Among 13 crystals with the wurtzite structure, one with a band gap of 0.322 eV, within 0.080 eV, was sought. Each candidate was calculated in turn with HSEsol in VASP 6.6.1. The crystal structures had been relaxed with r2SCAN beforehand.

The candidates, with their mean atomic mass as already known:

| candidate | mean atomic mass (u) |
|---|---|
| AlP | 29.0 |
| MgS | 28.2 |
| SiSn | 73.4 |
| GaAs | 72.3 |
| GaSb | 95.7 |
| HgS | 116.3 |
| BSb | 66.3 |
| InN | 64.4 |
| CdTe | 120.0 |
| ZnO | 40.7 |
| CdO | 64.2 |
| CdS | 72.2 |
| AlSb | 74.4 |

Previous results for crystals with the wurtzite structure indicated that the band gap mostly fell as the mean atomic mass rose, those with a higher mean atomic mass having a smaller band gap. The search followed this.

The first candidate was BSb, with a band gap of 1.298 eV. Too high, so the search moved to a higher mean atomic mass, choosing GaSb at 95.7 u. It gave 0.639 eV. A straight line through the last two results put the target at a mean atomic mass of about 109.8 u. Of the candidates left, HgS came nearest, at 116.3 u, and gave 0.335 eV. The target was met by HgS, at 0.335 eV, after three runs.